## Choosing the strain along [001] under uniaxial stress that gives AlCuS2 (I-42d) a target volume per atom

We search for the strain along [001] under uniaxial stress that gives AlCuS2 (I-42d) a volume per atom of 18.12 Å³ within 0.01 Å³. The volume per atom is calculated with r2SCAN+D3(BJ) in the unnamed code. Only the settings 0, +1, +2 and +3 % are available for calculation.

At 0 %, the first run yields 18.08 Å³. The last result was too low. The relevant physical fact is that stretching a crystal usually gives it more volume. Accordingly, +2 % was chosen next. This run gave 18.15 Å³.

A linear estimate gives about +1.1 %. The nearest setting that can be used is +1 %. It gives 18.12 Å³. This result matches the target of 18.12 Å³ within the tolerance. The search ends here, after three runs.